The target is a bulk modulus of 161.15 GPa, within 4.00 GPa, among 10 crystals that contain scandium. Each candidate is calculated separately with SevenNet-0+D3(BJ) in SevenNet. The volume per atom of the candidates, taken from earlier calculations, is listed below.

```
candidate	structure	volume per atom (Å³)
Sc4AlN5	C2/m	10.61
Sc3AlO6	R3	10.86
ScTaPb2O6	Amm2	13.87
YScSiGeO7	P1	12.76
ScTaSiGeO8	I-4m2	10.95
YScN2	P4/mmm	13.00
Sc3AlIn2N6	C2/m	11.19
ScAlCu2O4	C2/m	11.35
ScInSiGeO7	P1	12.42
Sc4Zr2TiO12	R-3	11.63
```

For crystals that contain scandium, earlier results link a larger volume per atom to lower values of bulk modulus in most cases, which guides the choice of candidate.

The first candidate is ScTaPb2O6, with a bulk modulus of 112.43 GPa.

The value is too low, so ScInSiGeO7 is tried next for its smaller volume per atom of 12.42 Å³. It gives 138.14 GPa.

A linear estimate from the last two results points to a volume per atom of about 11.12 Å³. The nearest remaining candidate is Sc3AlIn2N6, at 11.19 Å³, which gives 204.57 GPa.

Through the last two results, a straight line meets the target near a volume per atom of 11.99 Å³. Sc4Zr2TiO12, with 11.63 Å³, is closest of those left and gives 177.02 GPa.

For a target of 161.15 GPa, the search rule and the results so far narrow the volume per atom to between 11.63 Å³ and 12.42 Å³. No untried candidate lies in this interval, so the search stops here. The closest result remains 177.02 GPa, for Sc4Zr2TiO12.